A search over the biaxial strain in the (001) plane for a given effective hole mass of Si5GeN8 (Pm)

Using GFN1-xTB in tblite 0.8.0, we searched for the biaxial strain in the (001) plane at which the effective hole mass of Si5GeN8 (Pm) equalled 1.96 mₑ within 0.02 mₑ. Runs could be carried out only at -3.6, -2.4, -1.2 and 0 %, so the search was restricted to these settings.

At 0 %, the first calculation gave 1.83 mₑ. With the first run at the end of the available range and its result too low, every remaining candidate lay on one side. We took -1.2 % next and obtained 1.88 mₑ. According to a straight line through the two latest points, the target lay near -3.1 %. A run at -3.6 %, as close to this as possible, gave 2.21 mₑ. The results at -3.6 % and -1.2 % enclosed the target, so -2.4 % was chosen next. This gave 1.95 mₑ. This was within the tolerance of the target, and the search ended after four runs.